This section finds the share of Si replaced by Ge that gives Si2N2O (Cmc2_1) a mean nearest-neighbour distance of 1.6768 Å. The tolerance is 0.0060 Å. PBE calculations in the unnamed plane-wave code are used. Runs are possible only at 0, 25, 50, 75 and 100 %.

A first calculation at 50 % yields 1.7075 Å.

The value is too high, and the direction is not yet known. A run at 100 % gives 1.8063 Å.

From a straight line through the last two points, the target lies at about 34 %. The run at 25 % gives 1.6918 Å.

The direction was right, the step too short. We continue to 0 % and get 1.6769 Å.

This value is within the tolerance of the target. The search took four runs in total.